Target: a lattice parameter b of 5.6659 Å for Zn5Se2S3 (C2), within 0.0090 Å. The share of Se replaced by Te is varied. Runs use Stillinger-Weber in LAMMPS 22 Jul 2025. Runs are available only at 0, 25, 50, 75 and 100 %.

Starting at 0 % gives 5.5351 Å. The first run sat at an extreme setting and came out too low. That leaves settings on one side only. 50 % is next. It gives 5.6270 Å. A straight line through the last two runs reaches the target at about 71 %. The nearest setting available is 75 %. It gives 5.6702 Å. This is within the tolerance. The search ends.